## Screening crystals that contain zirconium for a specified minimum direct gap

Which of 12 crystals that contain zirconium has a minimum direct gap of 1.0 eV, within 0.1 eV? The minimum direct gap is calculated for one candidate at a time with r2SCAN in VASP.

From earlier calculations, the volume per atom values are as follows.

| candidate | structure | volume per atom (Å³) |
|---|---|---|
| ZrHfGe2O8 | Pm | 11.4 |
| ZrGeTe4 | Cmc2_1 | 31.4 |
| ZrPtGe | half-Heusler | 19.6 |
| ZrPbN2 | R-3m | 14.8 |
| LiZr2AlO6 | P4/mmm | 13.2 |
| ZrTi2SiO8 | Cmmm | 10.3 |
| MgZrTlIr | F-43m | 18.3 |
| Zr2HfSiO8 | Immm | 11.4 |
| NaZr2BiO6 | P4mm | 14.4 |
| MgZrTiO5 | Amm2 | 12.4 |
| Zr3GeO8 | Amm2 | 11.1 |
| Ca2ZrSnS6 | P2_1/c | 22.3 |

The choice follows a trend seen in earlier results for crystals that contain zirconium: where the volume per atom is larger, the minimum direct gap is mostly smaller.

First calculated: Zr2HfSiO8, at 3.1 eV. The value is above the target, so Ca2ZrSnS6 comes next. Its volume per atom, 22.3 Å³, is larger, and its result is 1.0 eV. This is the crystal sought, and the search ends.